The aim is to find the share of Cs replaced by K at which CsCl (CsCl type) has a refractive index of 1.71, within 0.01. The runs use LDA in Quantum ESPRESSO. The possible settings are 0, 25, 50, 75 and 100 %. Values between them were not calculated.

The first run, at 0 %, gives 1.78. A result that is too high at an extreme setting leaves settings on one side only. The search therefore continued with 50 %. This run gave 1.73.

By a linear estimate, the target lies at about 70 %. The run is made at 75 %, the nearest possible setting. It yields 1.71. This is within the tolerance, and the search ended.